Looking through crystals that contain rubidium for a set value of elastic constant C12

We are looking for a crystal with an elastic constant C12 of 27 GPa, give or take 3 GPa, among 12 crystals that contain rubidium. Each candidate is calculated in turn with PBEsol, using VASP 6.6.1. Values of mean nearest-neighbour distance already calculated for the candidates:

```
candidate           structure  mean nearest-neighbour distance (Å)
Rb2Zr2O5               P4/mmm                               2.2306
Rb2NaAuO               P4/mmm                               2.7256
RbTiPBr2                P-6m2                               2.6469
Rb2Mg2I3Br3             P-6m2                               2.9808
Rb2TaNbO6               Fm-3m                               2.1798
Cs3RbBr4                Im-3m                               3.6480
Rb2NaYCl6               Fm-3m                               2.8319
Rb2BaMgP2O8             P-3m1                               1.8513
RbH                 rock salt                               2.9636
RbAsO3       cubic perovskite                               2.0996
Rb4ZnP2                  R-3m                               2.8939
Cs3RbI4                 Im-3m                               3.8792
```

Previous results suggest that, for crystals that contain rubidium, the elastic constant C12 is mostly lower where the mean nearest-neighbour distance is larger. Candidates are picked with this in mind.

Starting with Rb2NaAuO: 6 GPa. Too low. Moving to a smaller mean nearest-neighbour distance, we try Rb2Zr2O5 (2.2306 Å), which gives 128 GPa. The last two results, joined by a straight line, point to a mean nearest-neighbour distance of about 2.6404 Å. Running RbTiPBr2 (2.6469 Å), the nearest remaining, gives 50 GPa. Stopping here. The target was 27 GPa, and the results together with the guiding rule put the mean nearest-neighbour distance between 2.6469 Å and 2.7256 Å. No candidate still to be tried falls within that window. The nearest we got was Rb2NaAuO's value of 6 GPa.